Among 10 crystals of space group Imm2, the task is to find a crystal whose density of states near the Fermi level is 0.603 states/eV per atom to within 0.040 states/eV per atom. The density of states near the Fermi level is calculated with revTPSS, in VASP, candidate by candidate. The crystal structures had been relaxed beforehand with PBEsol. The table gives the known mean atomic mass for every candidate.

| candidate | mean atomic mass (u) |
|---|---|
| FeCoPt | 103.3 |
| PtRu3 | 124.6 |
| Nb2PbS | 106.3 |
| CoRu3 | 90.5 |
| BaSrRu2O6 | 52.3 |
| Hf2Ti2VN5 | 57.4 |
| Ge2Sn3Pb | 118.1 |
| PtIr3 | 192.9 |
| RbLaCuO3 | 56.0 |
| ZrHfNb2W2 | 137.2 |

Earlier results suggest that, within crystals of space group Imm2, the density of states near the Fermi level is mostly higher where the mean atomic mass is higher. This informs the next choice.

The search starts with FeCoPt, which gives 1.041 states/eV per atom. As the value is above the target, BaSrRu2O6 is chosen next for its lower mean atomic mass of 52.3 u. It yields 0.322 states/eV per atom. A linear estimate from the last two results places the target near a mean atomic mass of 72.2 u. The closest remaining candidate is Hf2Ti2VN5, at 57.4 u, which gives 0.456 states/eV per atom. The result falls short, so a higher mean atomic mass is tried: CoRu3, at 90.5 u, gives 0.989 states/eV per atom. Search closed without a match. On the results so far and the rule guiding the search, the wanted crystal should have a mean atomic mass between 57.4 u and 90.5 u, but none of the untried candidates falls within that range. The nearest result was that of Hf2Ti2VN5, at 0.456 states/eV per atom.